The task: find among 9 crystals of four elements one whose effective electron mass is 0.203 mₑ, within 0.020 mₑ. I worked through the candidates one at a time with GLLB-SC in GPAW. All structures were first relaxed with PBE, and the calculations start from those.

Here is the band gap of each candidate, as found in earlier calculations.

```
candidate    structure  band gap (eV)
Zn3Be2Te3S2         Cm          1.029
Cd2PbSe2S         Imm2          2.737
Cd5Te2Se2S          Cm          1.055
Zn2Be2SeS3        P3m1          3.368
Ge4SnTe4S           Cm          0.687
Si2GeSnO8           P1          5.964
Ba2MgB6O12         R-3          9.032
MgZn3Si4N8          P1          5.105
ScAl4BN6          P3m1          4.461
```

Among crystals of four elements, earlier results suggest that a larger band gap mostly goes with a larger effective electron mass. That gave me a way to choose.

First up is ScAl4BN6, with an effective electron mass of 1.634 mₑ.

That is too high, so next comes a crystal with a smaller band gap: Ge4SnTe4S, with 0.687 eV. It gives 0.194 mₑ.

With this, the search is over: this crystal is the one I was after.